Aim of this series: pick out, from 8 crystals of space group P3m1, a crystal with a minimum optical phonon frequency of 27.1 cm⁻¹ within 3.0 cm⁻¹, calculating one candidate at a time with PBEsol+D3 in SIESTA 5.4.2.

Earlier calculations had given the mean nearest-neighbour distance for every candidate. These values are listed below.

| candidate | mean nearest-neighbour distance (Å) |
|---|---|
| Cd4TeS3 | 2.5244 |
| GaInAs2 | 2.5056 |
| Hg2SeS | 2.5781 |
| MgGeN2 | 1.8848 |
| Mg4TeS3 | 2.4811 |
| GaInN2 | 1.9962 |
| GaIn3Te4 | 2.7393 |
| GaInP2 | 2.4078 |

Previous results for crystals of space group P3m1 had shown that the minimum optical phonon frequency was mostly lower where the mean nearest-neighbour distance was larger. This was used to pick candidates. The first crystal calculated was Cd4TeS3, with a result of 18.6 cm⁻¹. Since the value was too low, the next candidate needed a smaller mean nearest-neighbour distance. Mg4TeS3, at 2.4811 Å, was run and gave 41.2 cm⁻¹. Too high, so a crystal with a larger mean nearest-neighbour distance was taken next: GaInAs2 (mean nearest-neighbour distance 2.5056 Å). It gave 40.5 cm⁻¹. Stopped the search after three runs. The results and the search rule placed the mean nearest-neighbour distance of the wanted crystal between 2.5056 Å and 2.5244 Å. No remaining candidate had a mean nearest-neighbour distance in that range. The closest was Cd4TeS3, with 18.6 cm⁻¹.